# Control of the lattice parameter a of BeNi (CsCl type) by the share of Be replaced by Al

Using SevenNet-0 in SevenNet 0.13.0, we determine the share of Be replaced by Al at which BeNi (CsCl type) attains a lattice parameter a of 3.9534 Å, to within 0.0200 Å. We compute this quantity only at 0, 33.3, 66.7 and 100 %.

At 0 %, the calculation yields 3.6841 Å. Because the first run sits at an extreme setting and its value falls short of the target, every remaining candidate lies on one side. The next run uses 66.7 % and yields 3.9668 Å. The result meets the tolerance, and no further runs are needed.